## Mean nearest-neighbour distance of TaB2 (P6/mmm) versus pressure: search for a target value

Runs with PBE in VASP 6.6.1 determine at which pressure the mean nearest-neighbour distance of TaB2 (P6/mmm) comes to 2.000 Å, within 0.001 Å. Runs can be made at 0, 2, 4 and 6 GPa and at no other settings.

The run at 0 GPa comes first and gives 2.008 Å.

The current value is too high, and pressure usually brings the atoms closer together. The search therefore moves to 2 GPa, which yields 2.004 Å.

A straight line through the last two runs reaches the target at about 4.0 GPa. The nearest available setting, 4 GPa, gives 2.000 Å.

With the target of 2.000 Å met within tolerance, no further run is needed. The search took three runs.